## A target Debye temperature among crystals of space group P3m1

Among 10 crystals of space group P3m1, we look for one with a Debye temperature of 450.1 K, to within 8.0 K. Candidates are calculated one after another with HSE06 in the unnamed code. Known in advance for every candidate: the mean atomic mass.

| candidate | mean atomic mass (u) |
|---|---|
| HfTa2SiC4 | 77 |
| ZrCdN2 | 58 |
| ZrTa2SiC4 | 66 |
| ZrZnN2 | 46 |
| AlB2SbAs2 | 53 |
| WMoN2 | 77 |
| AlB2SbP2 | 39 |
| ZrCuN2 | 46 |
| MgZrN2 | 36 |
| NbVN2 | 43 |

Among crystals of space group P3m1, a higher mean atomic mass has mostly gone with a lower Debye temperature in earlier results. The search uses this as a guide.

For AlB2SbP2, the first candidate, the calculated Debye temperature is 595.2 K. To lower the result, ZrTa2SiC4 is taken next, with a higher mean atomic mass of 66 u. It gives 386.9 K. From the last two results, a straight line places the target near a mean atomic mass of 58 u. Nearest among those left: ZrCdN2 (58 u). Result: 427.3 K. A line through the last two points meets the target at a mean atomic mass of about 53 u. AlB2SbAs2, with 53 u, lies closest and yields 487.3 K. After four runs, the search stops here. The rule and the results so far place the mean atomic mass of the wanted crystal between 53 u and 58 u. No untried candidate has a mean atomic mass in that range. The closest value came from ZrCdN2, with 427.3 K.